Using PBEsol in CP2K, we calculated the formation energy for one candidate at a time in order to find which of 9 crystals that contain aluminium reaches -2.458 eV/atom within 0.080 eV/atom. Earlier calculations provide the mean nearest-neighbour distance of each candidate. These are collected in the following table.

| candidate | structure | mean nearest-neighbour distance (Å) |
|---|---|---|
| AlRu | CsCl type | 2.587 |
| La2Al2InSb | Imm2 | 2.867 |
| Al2AsN | Cm | 2.093 |
| Ti2AlGa | Cmmm | 2.778 |
| SrAl2Ge2O8 | P-3 | 1.813 |
| AlInO3 | R3c | 1.946 |
| AlCuW2O8 | C2/c | 1.870 |
| HfAlTlP2 | P-4m2 | 2.634 |
| MnAl2ReSn2 | P-4m2 | 2.665 |

In previous work on crystals that contain aluminium, crystals with a larger mean nearest-neighbour distance were found for the most part to have a higher formation energy. This observation informed the order in which candidates were examined.

For the first candidate, AlCuW2O8, the calculation gave -2.198 eV/atom. The result lies above the target. The next candidate, SrAl2Ge2O8, has a smaller mean nearest-neighbour distance (1.813 Å) and gave -2.426 eV/atom. As the value lies within the tolerance, this is the crystal sought, found after two runs.